Which of these 14 crystals of space group Cm reaches an effective hole mass of 1.172 mₑ within 0.040 mₑ? Running them in turn with PBEsol in VASP. Known from earlier runs: the band gap of each candidate. See the table.

| candidate | band gap (eV) |
|---|---|
| LaSc3Bi2O9 | 2.28 |
| Al6GaInAs2P6 | 1.29 |
| YAl2InN4 | 1.47 |
| Mg2CdHgTe4 | 0.95 |
| Y3AlGa2In2N8 | 1.31 |
| Y4Sc2GaInN8 | 0.71 |
| Cd6TeSe4S | 0.33 |
| Sc5InO9 | 3.31 |
| Mg2ZnAl3Sb3Te3 | 1.40 |
| Al2GaCd3As3Se3 | 0.77 |
| Al2GaInAs2P2 | 0.84 |
| ZnCd9Hg2S12 | 0.80 |
| Al5GaSb2P4 | 0.58 |
| Al2Ga5InAs8 | 0.35 |

Among crystals of space group Cm, earlier results link a larger band gap to a larger effective hole mass in most cases. The choice follows this. Started with Mg2ZnAl3Sb3Te3. Got 0.200 mₑ. This is below the target, so a crystal with a larger band gap is next: Sc5InO9, with 3.31 eV. It gives 1.182 mₑ. This is the one. We stop here.